Among 11 crystals that contain lithium, we look for a shear modulus of 20.7 GPa. A deviation of up to 1.0 GPa is accepted. Candidates are calculated one by one with MACE-MPA-0, using MACE. From earlier calculations, the mean nearest-neighbour distance of each candidate is known:

```
candidate            mean nearest-neighbour distance (Å)
Li4CdAu2Sn (R3m)                                   2.804
LiAg3I4 (C2/m)                                     3.038
Na2LiSbO4 (P-6m2)                                  2.086
Li2CS3 (P6_3/mcm)                                  2.021
Li2Mg3Au (P-3m1)                                   2.796
Li8SnPbO8 (Amm2)                                   1.986
NaLiAl2O4 (C222_1)                                 1.868
LiTa2AgO6 (R3)                                     2.011
Ca2LiTl (Heusler)                                  3.348
KLi2PS4 (I-42m)                                    2.315
BaLiPdH3 (P6_3/mmc)                                2.036
```

We use a trend from earlier results. In crystals that contain lithium, the shear modulus is mostly lower when the mean nearest-neighbour distance is larger.

First candidate: Ca2LiTl. Result: 17.7 GPa.

Below the target. Next candidate: LiAg3I4, with a smaller mean nearest-neighbour distance of 3.038 Å. Result: 9.2 GPa.

This is further from the target, not closer. So mean nearest-neighbour distance does not explain everything. The search continues after LiAg3I4. Since the result is too low, we choose a crystal with a smaller mean nearest-neighbour distance. This is Li2Mg3Au, at 2.796 Å. Its result is 24.7 GPa.

From a straight line through the two most recent points, a mean nearest-neighbour distance of about 2.858 Å is expected to meet the target. Among those left, Li4CdAu2Sn (2.804 Å) is nearest, and its result is 20.0 GPa.

This crystal meets the target of 20.7 GPa. The search ends after four runs.